Using MACE with MACE-MPA-0+D3(BJ), we searched for the biaxial strain in the (001) plane that brought the maximum zone-centre phonon frequency without LO shift of ZrTiO4 (I-4m2) to 684.73 cm⁻¹, within a tolerance of 3.00 cm⁻¹. Only the settings -3, -2, -1 and 0 % were available for the calculations.

The starting point was -2 %, with a result of 662.68 cm⁻¹. The result fell short of the target. Since one run could not indicate the direction, a further run followed at -1 %, which gave 639.36 cm⁻¹. A linear estimate from the last two runs placed the target near -2.9 %. The run at -3 %, the closest available setting, yielded 684.14 cm⁻¹. The result was accordingly accepted as matching the target of 684.73 cm⁻¹, and the search was stopped.